Screening crystals that contain nitrogen for a given entropy at 298 K

Which of 11 crystals that contain nitrogen has an entropy at 298 K of 13.63 J/(K·mol of atoms), within 0.30 J/(K·mol of atoms)? The entropy at 298 K is calculated with PET-OMAD-S in UPET 0.3.1, one candidate at a time.

For each candidate, the mean atomic mass is known in advance. The table lists it.

| candidate | structure | mean atomic mass (u) |
|---|---|---|
| TiTaN2 | P-3m1 | 64 |
| ScTi3N4 | Pm-3m | 31 |
| Al2GaInN4 | P-42m | 37 |
| Sc3TiN4 | Pm-3m | 30 |
| GaAlN2 | R3m | 31 |
| TaWN | P4/nmm | 126 |
| YSc2InN4 | R-3m | 44 |
| ScAlN2 | C2/m | 25 |
| YTi3N4 | Pm-3m | 36 |
| ScInN2 | P-4m2 | 47 |
| TaMoN | P4/nmm | 97 |

Among crystals that contain nitrogen, a higher mean atomic mass has mostly gone with a higher entropy at 298 K in earlier results. The search uses this as a guide. First, Al2GaInN4 is calculated. Result: 15.36 J/(K·mol of atoms). The value is too high. The candidate ScAlN2 has a lower mean atomic mass, 25 u, and its result is 13.47 J/(K·mol of atoms). This crystal is the one sought, and the search stops after two runs.